To find a surface energy of 3.2 J/m², within 0.1 J/m², among 9 films with (010) faces that contain molybdenum, we evaluate the candidates one at a time with PBE in CP2K. Previous calculations fix the mean nearest-neighbour distance of every candidate. The table below gathers these results.

| candidate | crystal structure | film | mean nearest-neighbour distance (Å) |
|---|---|---|---|
| WMoSi2Ge2(010) | Amm2 | 9.3 Å | 2.56 |
| WMo(010) | Cmmm | 6.7 Å | 2.69 |
| TiMo(010) | Cmmm | 9.3 Å | 2.68 |
| WMoO4(010) | Cmmm | 7.0 Å | 1.94 |
| MoSiGe(010) | Cmmm | 8.1 Å | 2.56 |
| WMo2(010) | Fmmm | 4.5 Å | 2.58 |
| NbMo5(010) | Cmmm | 4.5 Å | 2.57 |
| W3Mo2Si10(010) | Fmmm | 7.9 Å | 2.55 |
| CoMo2S4(010) | C2/m | 8.0 Å | 2.28 |

For films with (010) faces that contain molybdenum, earlier results link a larger mean nearest-neighbour distance to a higher surface energy in most cases, and the search relies on this link.

We begin with W3Mo2Si10(010) and obtain 2.4 J/m². Too low, so we pick a crystal with a larger mean nearest-neighbour distance. The choice is TiMo(010), at 2.68 Å, which gives 2.2 J/m². Against expectation, TiMo(010) lands further from the target. The mean nearest-neighbour distance alone does not govern the result, so we keep searching. To raise the result, the next candidate is WMo(010), whose mean nearest-neighbour distance of 2.69 Å is larger. It gives 3.1 J/m². The search therefore ends with this crystal, after three runs.